### Searching crystals that contain tellurium for a wanted volume per atom

Among 14 crystals that contain tellurium, we want one whose volume per atom comes to 27.80 Å³, within 0.50 Å³. The calculations use PBE in VASP 6.6.1, one candidate at a time. The table below lists the mean atomic mass of each candidate, which we already know.

```
candidate,mean atomic mass (u)
BiTe (P4/nmm),168.29
Be3Te2Se (P6_3mc),60.20
Cd3HgTe4 (P4/mmm),131.03
Sb2Te4O (P4/mmm),109.99
In2Te2O (P6/mmm),100.17
Sn2Te3Se (P-6m2),116.53
Zn5CdTe6 (P1),100.41
GeSb2Te4 (Cm),118.08
B2Te3 (P-62m),80.88
PtTeS3 (cubic perovskite),83.77
Mg3CdTe2 (P6/mmm),73.42
BiTe (I4/mmm),168.29
NbTeI2 (P4/mmm),118.58
InTe2 (I4_1/amd),123.34
```

We can use a trend seen in earlier results for crystals that contain tellurium. Those with a higher mean atomic mass mostly have a larger volume per atom, which tells us where to look.

The first candidate is BiTe (I4/mmm), which gives 34.42 Å³. Too high. So we look for a lower mean atomic mass and choose Cd3HgTe4, at 131.03 u. Its result is 28.91 Å³. With a straight line through the last two results, the target should be at a mean atomic mass of about 123.52 u. Nearest to that among the rest is InTe2, at 123.34 u, which gives 30.66 Å³. This time the rule of thumb did not work: the result for InTe2 moved away from the target. Other things besides the mean atomic mass matter, and the search goes on. Since the result is too high, the next candidate should have a lower mean atomic mass. We take Sb2Te4O (109.99 u) and get 33.50 Å³. Sb2Te4O moved us away from the target, which the rule of thumb did not predict. This shows that the mean atomic mass is only part of the story. We continue the search. Since the result is too high, the next candidate should have a lower mean atomic mass. We take B2Te3 (80.88 u) and get 22.02 Å³. Following a straight line through the two latest results, we want a mean atomic mass near 95.54 u. In2Te2O, with 100.17 u, is the closest one left. It gives 27.74 Å³. This is the one we were after, with the target of 27.80 Å³ met, and the search ends after six runs.